This section describes a search for the biaxial strain in the (0001) plane that brings the density of NiRu (P3m1) to 10.32 g/cm³, with a tolerance of 0.02 g/cm³. All runs use PBE in Quantum ESPRESSO 7.5. Runs are restricted to the settings -1.6, -0.8, 0, +0.8 and +1.6 %.

The search is started at 0 %, where 10.57 g/cm³ is found. The next setting is +1.6 %, since the value so far is too high and stretching a crystal usually lowers its density. The run with +1.6 % returns 10.33 g/cm³. The target is thereby met within the tolerance, so no further runs are made.